Which biaxial strain in the (001) plane gives Ba2ZrTiO6 (P4/mmm) the wanted minimum direct gap

At which biaxial strain in the (001) plane does Ba2ZrTiO6 (P4/mmm) have a minimum direct gap of 1.957 eV, within 0.005 eV? The calculations below, done with PBE in Quantum ESPRESSO, answer this. Structure relaxation was done earlier, with PBEsol. Runs are possible only at -3, -1.5, 0, +1.5 and +3 %.

The first run, at +1.5 %, gives 2.015 eV. That is too high, and one run does not show which way to go, so the second run is at −1.5 %. It gives 2.067 eV. Since that step went the wrong way, the next setting is +3 %, on the other side, giving 1.960 eV. That is close enough to 1.957 eV, so no further runs are needed.

All runs described above are listed below in the order they were made.

| strain (%) | minimum direct gap (eV) |
|---|---|
| 1.5 | 2.015 |
| −1.5 | 2.067 |
| 3 | 1.960 |